Goal: a volume per atom of 11.068 Å³ for AlInO3 (P6_3/mmc), within 0.010 Å³, by choosing the pressure. Method: PBE+D3, run in SIESTA. Runs are available only at 0, 1.5, 3 and 4.5 GPa.

At 0 GPa, the first run yields 11.251 Å³. At this point the value is too high. A known fact helps here: pressure lowers the volume per atom. It points the search toward 3 GPa. The value for 3 GPa is 11.070 Å³. This meets the target within the tolerance. The search took two runs.